Which of 8 crystals that contain germanium has a minimum direct gap of 0.8 eV, within 0.1 eV? I calculate the minimum direct gap with LDA (VWN) in FLEUR, one candidate at a time. For the structures themselves I relied on a prior relaxation with PBEsol.

The following list shows the mean atomic mass of all candidates, which is available before the search begins.

```
candidate,mean atomic mass (u)
SiGe2 (P-3m1),58
Ge2TeS (Cm),76
TlGeI2Br (Cm),122
TiGeO3 (cubic perovskite),34
Si2GeSnO8 (Cmm2),31
GeSiC2 (R3m),31
CsGeI2Br (Pmmm),108
HfNiGe (half-Heusler),103
```

For crystals that contain germanium, earlier results suggest that the minimum direct gap is mostly smaller where the mean atomic mass is higher. I let this guide the search. First I calculate HfNiGe, which gives 1.2 eV. Too high, so the next candidate should have a higher mean atomic mass. I pick TlGeI2Br, with 122 u, which gives 0.9 eV. This candidate is the one I wanted, found after two runs.